Our task is to find, among 10 crystals that contain arsenic, a crystal with a minimum direct gap of 0.60 eV, within 0.09 eV. Each candidate is calculated in turn with LAK, using VASP. The starting point for these calculations was a set of structures already relaxed with PBE. The table below lists the mean atomic mass of every candidate, which is known in advance.

\begin{tabular}{lrr}
\hline
candidate & structure & mean atomic mass (u) \\
\hline
In7As3P4 & R3m & 82.3 \\
In4As3P & Pmm2 & 89.4 \\
Li2As3 & C2/m & 47.7 \\
Ga4InAs5 & R3m & 76.8 \\
Ga5As4P & R3m & 67.9 \\
AlAs & zinc blende & 51.0 \\
B5AsP2N2 & Cm & 21.9 \\
Al3As2P & Imm2 & 43.6 \\
Al7As3P4 & R3m & 38.4 \\
Ga7As3P4 & R3m & 59.8 \\
\hline
\end{tabular}

Among crystals that contain arsenic, a higher mean atomic mass has mostly gone together with a smaller minimum direct gap in earlier results. We use this trend to decide which candidate to try next.

For the first candidate, Li2As3, the minimum direct gap comes to 0.99 eV.

As the last result is too high, we pick Ga7As3P4, whose mean atomic mass of 59.8 u is higher, and find 1.74 eV.

Contrary to the rule of thumb, Ga7As3P4 took us further from the target, which shows that the mean atomic mass does not decide everything. The search goes on. Since the result is too high, In7As3P4 comes next. Its mean atomic mass of 82.3 u is higher. The calculation gives 0.80 eV.

If we draw a straight line through the last two results, the target falls at a mean atomic mass of roughly 87.1 u. The closest remaining candidate is In4As3P, at 89.4 u, which yields 0.53 eV.

This crystal thus meets the target of 0.60 eV within the tolerance, and the search is complete after four runs.